Which of 9 crystals with the fcc structure has an elastic constant C12 of 43.41 GPa, to within 4.00 GPa? The elastic constant C12 is calculated for one candidate at a time, with PBE in CP2K 2026.2. Earlier calculations have already provided the mean nearest-neighbour distance for all the candidates, which are listed here.

| candidate | mean nearest-neighbour distance (Å) |
|---|---|
| Li | 3.09 |
| Au | 2.93 |
| Tc | 2.75 |
| Sc | 3.27 |
| Zr | 3.20 |
| Hf | 3.17 |
| Lu | 3.45 |
| Ge | 3.06 |
| Sn | 3.44 |

In earlier results for crystals with the fcc structure, crystals with a larger mean nearest-neighbour distance have usually had a lower elastic constant C12. The search makes use of this trend.

The search begins with Tc, for which the result is 235.47 GPa. The result is above the target, so we move to a crystal with a larger mean nearest-neighbour distance. We choose Sn (3.44 Å), which gives 44.00 GPa. This crystal meets the requirement, so no further candidates need to be checked.